Calculations with PBEsol in VASP 6.6.1 serve to determine the share of Hf replaced by Sc at which HfN (rock salt) reaches a Debye temperature of 726.4 K, within 20.0 K. The accessible settings are limited to 0, 25, 50, 75 and 100 %, and no intermediate values can be run.

At 100 %, the first run gives 903.0 K. With the first run at the end of the available range and its result too high, all remaining candidates lie on one side. 75 % is tried next and gives 760.9 K. Right direction, but not far enough yet. At 25 %, further along, the result is 579.7 K. Between 25 % and 75 % the target is crossed, so a run at 50 % follows, giving 664.1 K. Results for the neighbouring settings 50 % and 75 % lie on either side of the target of 726.4 K, and both miss the tolerance. Closest is 75 %, which gives 760.9 K. A linear estimate between the two puts the target at about 66 %.